### The density of MoSnS4 (P-6m2) as a function of biaxial strain in the (0001) plane

For MoSnS4 (P-6m2), we seek the biaxial strain in the (0001) plane at which the density comes to 4.843 g/cm³ within 0.020 g/cm³, using rev-vdW-DF2 calculations in VASP. Calculations are available only at -2.4, -1.2, 0, +1.2 and +2.4 %, so the answer must be chosen from these settings.

A first calculation at 0 % yields 4.747 g/cm³. It is known that stretching a crystal usually lowers its density. The present value is too low, so the search moves to -2.4 % and obtains 4.933 g/cm³.

The last two points, joined by a straight line, meet the target at roughly -1.2 %. The closest available setting is -1.2 %, with a result of 4.838 g/cm³. With this result inside the tolerance, the search stops.